## Finding the biaxial strain in the (001) plane that gives CsNaCd8Bi6 (Pmmm) the desired volume per atom

The aim here is to find the biaxial strain in the (001) plane at which the volume per atom of CsNaCd8Bi6 (Pmmm) reaches 33.706 Å³ within 0.020 Å³, using PBE calculations in VASP. Runs are available at -0.75, 0, +0.75 and +1.5 % and at no other settings, which means the setting in question can only be one of these.

The first run, at 0 %, gives 33.593 Å³. It is known that stretching a crystal usually gives it more volume. With the current value too low, this pointed the search toward +1.5 %, and the run there gave 33.781 Å³. A linear estimate from the last two results places the target near +0.90 %. The closest setting available is +0.75 %, where the value is 33.700 Å³. That is close enough to 33.706 Å³ to fall within the tolerance, and no further runs were needed.